I looked for the biaxial strain in the (001) plane that brings the density of Hg2TeS (P-4m2) to 7.545 g/cm³, within 0.004 g/cm³, using r2SCAN in VASP and trying one setting after another. Runs are possible only at -1, -0.5, 0, +0.5 and +1 %, so that is the set of settings to choose from.

To begin with I tried 0 %, which gave 7.585 g/cm³.

The value so far was too high, and since stretching a crystal usually lowers its density, the next setting had to lie on the side that corrects this. I chose +0.5 %, which gave 7.566 g/cm³.

A linear estimate from the last two runs gives roughly +1.05 %, and since +1 % is the nearest available setting, I ran that and obtained 7.547 g/cm³.

Since this lies within the tolerance, the search was complete after three runs.

All of the runs described so far are listed below, from first to last.

| strain (%) | density (g/cm³) |
|---|---|
| 0 | 7.585 |
| 0.5 | 7.566 |
| 1 | 7.547 |